This entry seeks the strain along a shortest lattice vector under uniaxial stress at which GeSnBi4Te8 (single layer) has an electron affinity of 3.57 eV. A deviation of 0.01 eV is accepted. The runs use PBE in CP2K 2026.2. The structures used here come from an earlier relaxation with PBEsol. Only the settings -1, 0, +1 and +2 % are available for runs.

Starting at 0 % gives a value of 3.54 eV.
This falls short of the target. A second setting is tried to see the trend. At +1 % the result is 3.61 eV.
The results for 0 % and +1 % straddle 3.57 eV. The two settings are neighbours, so no setting lies between them. Neither result is close enough. The closest setting is 0 %, with a value of 3.54 eV. The target would be reached at about +0.4 % on a straight line.